### The biaxial strain in the (001) plane at which OsSbSe (P2_1/c) reaches the wanted volume per atom

Our aim was to tune the biaxial strain in the (001) plane until the volume per atom of OsSbSe (P2_1/c) came within 0.01 Å³ of 20.63 Å³. All runs were done in the chgnet package with CHGNet 0.3.0. Our choice was restricted to the settings we could actually run, which were 0, +0.8, +1.6 and +2.4 %.

We started at 0 % and got 20.46 Å³. So far the value is too low. We know that stretching a crystal usually gives it more volume, so the next step was +0.8 %, which gave 20.52 Å³. A straight line through the last two runs reaches the target at about +2.27 %. The nearest setting we can use is +2.4 %, and it gives 20.75 Å³. Following a straight line through the two latest points, the target should be at roughly +1.57 %. At +1.6 %, the closest setting available, we get 20.63 Å³. That lies within the tolerance of the target, so no more runs are needed.

The table below lists all the runs described above, in the order in which they were made.

| strain (%) | volume per atom (Å³) |
|---|---|
| 0 | 20.46 |
| 0.8 | 20.52 |
| 2.4 | 20.75 |
| 1.6 | 20.63 |